Calculations with MACE-MPA-0 in MACE are made for one candidate at a time to find which of 11 crystals of space group Amm2 that contain platinum has a shear modulus of 60.80 GPa to within 2.00 GPa. The candidates and their formation energies, as obtained in earlier calculations, are listed here.

```json
[
  {"candidate": "Ni2Pt4Si3", "formation energy (eV/atom)": -0.567},
  {"candidate": "Zn3AlInPt3", "formation energy (eV/atom)": -0.450},
  {"candidate": "Pd3PtRu2Si3", "formation energy (eV/atom)": -0.551},
  {"candidate": "MnFeNi3PdPt2", "formation energy (eV/atom)": -0.204},
  {"candidate": "Fe3NiPdPt", "formation energy (eV/atom)": -0.105},
  {"candidate": "Pd3Pt2RuSi3", "formation energy (eV/atom)": -0.635},
  {"candidate": "ScNbPt2", "formation energy (eV/atom)": -0.841},
  {"candidate": "Ni2PdPtRu2Si3", "formation energy (eV/atom)": -0.544},
  {"candidate": "La2Ag3Pt3", "formation energy (eV/atom)": -0.568},
  {"candidate": "TiFe3NiPt", "formation energy (eV/atom)": -0.252},
  {"candidate": "NiPtGe", "formation energy (eV/atom)": -0.337}
]
```

Earlier results for crystals of space group Amm2 that contain platinum show that those with a higher formation energy mostly have a higher shear modulus. This guides the choice of candidates. Starting with MnFeNi3PdPt2, the calculated shear modulus is 88.97 GPa. Above target. The next candidate, Zn3AlInPt3, has a lower formation energy of −0.450 eV/atom and returns 27.14 GPa. Fitting a straight line to the last two results gives a formation energy near −0.316 eV/atom. NiPtGe, with −0.337 eV/atom, is closest among those left and returns 29.44 GPa. The result is too low. TiFe3NiPt, with a higher formation energy (−0.252 eV/atom), follows and gives 60.56 GPa. The search ends here with this crystal. Total: four runs.